This search goes through 9 crystals of space group P4/mmm one at a time, calculating the mean nearest-neighbour distance with PET-OMAD-S in UPET, until one reaches 2.61 Å within 0.03 Å. The mean atomic mass is available for all the candidates, as follows.

```
candidate   mean atomic mass (u)
CuPt                         129
KLaSn2Se6                     89
HfTa3C4                       96
Cs2CuAsBr6                    88
Ba2SnPbO6                     70
Ba2TaInO6                     67
Sc2AlBN4                      23
PtWMo2                       143
Nb6PdPt                      107
```

Among crystals of space group P4/mmm, a higher mean atomic mass has mostly gone with a larger mean nearest-neighbour distance in earlier results. The search uses this as a guide.

The calculation for HfTa3C4, the first candidate, gives 2.22 Å.

That is too low, so a crystal with a higher mean atomic mass is next: PtWMo2, whose mean atomic mass is 143 u. It gives 2.77 Å.

Linear estimate from the last two results: a mean atomic mass of about 129 u. The closest remaining candidate is CuPt, at 129 u, which gives 2.63 Å.

That is the one. Three runs in all.